Calculations with PBEsol, done in the unnamed code, are used to find the shear strain between [001] and [110] at which the mean nearest-neighbour distance of LiZn (Fd-3m) comes to 2.6008 Å, within a tolerance of 0.0040 Å. For reference, the available settings are 0, +1.8, +3.6 and +5.4 %, and no others.

We begin at 0 %, which gives 2.6235 Å.

A value above the target at the outermost setting leaves settings on one side only. The next, +1.8 %, yields 2.5997 Å.

This falls within the tolerance, so the search is complete.

For reference, interpolating the results gives about +1.72 % as the setting for exactly 2.6008 Å.